## Tuning the minimum optical phonon frequency of Al2O3 (R-3c) through the pressure

The aim of this part of the work was to locate the pressure for which the minimum optical phonon frequency of Al2O3 (R-3c) equals 329.05 cm⁻¹ within a tolerance of 2.00 cm⁻¹. The calculations were carried out with PBEsol in VASP. Since runs are possible only at 0, 5, 10, 15 and 20 GPa, the answer is restricted to these values.

Starting at 0 GPa, we obtain 300.34 cm⁻¹.

The opening run used an extreme setting and fell short of the target. This left settings on only one side to test, so 5 GPa was tried next and yielded 310.73 cm⁻¹.

Drawing a straight line through the last two points suggests that the target is reached at roughly 13.8 GPa. At the nearest available setting, 15 GPa, the calculation yields 327.69 cm⁻¹.

This is close enough to the target of 329.05 cm⁻¹ to fall within the tolerance, which ended the search.